## Target strain normal to the plane of Be (hcp): scan over biaxial strain in the (10-10) plane

We searched for the biaxial strain in the (10-10) plane that brought the strain normal to the plane of Be (hcp) to 0.15 %, within 0.03 %, using PBEsol calculations in the unnamed code. Calculations were possible only at -1.5, -0.75, +0.75 and +1.5 %, so the search was restricted to these settings.

A first run was made at +1.5 %. It gave −0.32 %. Because a crystal that is stretched in a plane usually gets thinner across it, a value that was too low pointed towards −0.75 %. The run at −0.75 % gave 0.15 %. This was within the tolerance, and the search ended there.